The aim was to find the strain along [001] under uniaxial stress at which the maximum atomic spin moment of NbFePb2O6 (P4/mmm) reached 3.427 μB, within 0.007 μB. This was done with PBE calculations in VASP 6.6.1. Runs could be performed only at -2, -1, 0, +1 and +2 %.

The first run, at 0 %, gave 3.479 μB. The value was too high. Since one run alone did not show which way to go, a second run followed at +2 %, giving 3.505 μB. Reversing the direction of the last step, a run at -2 % gave 3.365 μB. The runs at -2 % and 0 % lay on either side of the target, so -1 % was tried next. The result was 3.430 μB. This met the target within the tolerance, which concluded the search.